### Searching among films with (11-20) faces for a crystal with a set ionisation energy

I search 9 films with (11-20) faces for an ionisation energy of 6.1 eV, within 0.1 eV, calculating each candidate in turn with SCAN in VASP. For the structures, I used the result of a relaxation with PBEsol done before these runs.

Earlier calculations provide the band gap for all candidates, as follows.

```
candidate          crystal structure             film  band gap (eV)
Cd5Se2S3(11-20)                  R3m            4.2 Å           2.36
Al3SbAs2(11-20)                 P3m1           10.3 Å           0.73
AlIn2Sb3(11-20)                 P3m1            9.1 Å           0.87
MgCdS2(11-20)                   P3m1            8.2 Å           3.00
SnPbTeSe(11-20)                  R3m            8.8 Å           0.91
Si5Ge(11-20)                    P3m1  7.7 Å, H-capped           1.47
CdSiN2(11-20)                    R3m            9.4 Å           0.57
GeSn2Te2Se(11-20)               P3m1            4.3 Å           0.87
GaInAs2(11-20)                   R3m            4.2 Å           1.77
```

I choose the next candidate using a trend seen earlier for films with (11-20) faces: where the band gap is larger, the ionisation energy is mostly higher as well. First I calculate CdSiN2(11-20) and get 5.1 eV. Since this falls short, the next candidate should have a larger band gap. I choose GaInAs2(11-20), at 1.77 eV, and get 5.3 eV. That is too low, so I take a crystal with a larger band gap next: MgCdS2(11-20), whose band gap is 3.00 eV. It gives 6.7 eV. Drawing a straight line through the last two points, I expect the target near a band gap of 2.47 eV. I take Cd5Se2S3(11-20), at 2.36 eV the nearest one left, and get 6.1 eV. That matches the target of 6.1 eV within the tolerance, and I stop after four runs.